Question: at which biaxial strain in the (001) plane does the volume per atom of MnPTe3 (C2/m) reach 25.79 Å³, within 0.04 Å³? Answered by calculations with rev-vdW-DF2 in VASP 6.6.1. The calculations can be done at -3, -2, -1 and 0 % and at no other settings.

At 0 % the first run gives 26.19 Å³. The value is too high. Stretching a crystal usually gives it more volume, so the search moves to −2 %, which gives 25.67 Å³. Bracket −2 % to 0 %. Intermediate run at −1 %: 25.89 Å³. Search ended without a match. The results for −2 % and −1 %, which are neighbouring settings, lie on either side of 25.79 Å³, both outside tolerance. −1 % is closest at 25.89 Å³. Interpolated setting for the target: about −1.5 %.